**A screen of crystals that contain zinc by Debye temperature**

The question here is which of 14 crystals that contain zinc reaches a Debye temperature of 406.4 K, give or take 10.0 K. We calculated the Debye temperature one candidate at a time, using rigid-ion Morse in LAMMPS 22 Jul 2025.

To guide the search, the table shows the known mean atomic mass of each candidate.

| candidate | structure | mean atomic mass (u) |
|---|---|---|
| CaZnSn2O6 | R3 | 43.9 |
| CaZn5O6 | P31m | 38.6 |
| MgScZnAl3O8 | R3m | 24.5 |
| Mg2ZnSiO5 | Cmme | 24.7 |
| Zn2Ni3O5 | R-3m | 38.7 |
| ZnSiO3 | Pnma | 28.3 |
| ZnSiO3 | R32 | 28.3 |
| MgZnAl4O8 | F-43m | 23.3 |
| Mg2Zn3O5 | I-4m2 | 32.5 |
| MgZnSn4O10 | Amm2 | 45.3 |
| CaZr2ZnO6 | P4/mmm | 38.4 |
| MnZn5O6 | Cm | 39.8 |
| MgZnO2 | P3m1 | 30.4 |
| Mg4Zn3O7 | C2/m | 29.0 |

Among crystals that contain zinc, earlier results show that a lower Debye temperature is mostly found where the mean atomic mass is higher. This guided our choice.

First we calculated MgZnO2: 418.6 K.

The result is too high. Mg2Zn3O5, with a mean atomic mass of 32.5 u, is a candidate with a higher mean atomic mass, and it gives 406.6 K.

This crystal fits the target of 406.4 K, and the search ends after two runs.